The task is to find the pressure at which V2O5 (I4/mmm) has a change in volume per atom of -11.35 %, to within 0.40 %. The answer is sought through SevenNet-0 calculations in SevenNet. The settings open to calculation are restricted to 4, 8, 12 and 16 GPa.

A first run at 4 GPa gives -3.28 %.

At the extreme setting used first, the value was too high. This leaves only the settings on one side to be tried. The run at 8 GPa gives -6.28 %.

The straight line through the two most recent results meets the target at about 14.8 GPa. The nearest possible setting is 16 GPa, and it gives -11.58 %.

That result lies within the tolerance, and the search is complete.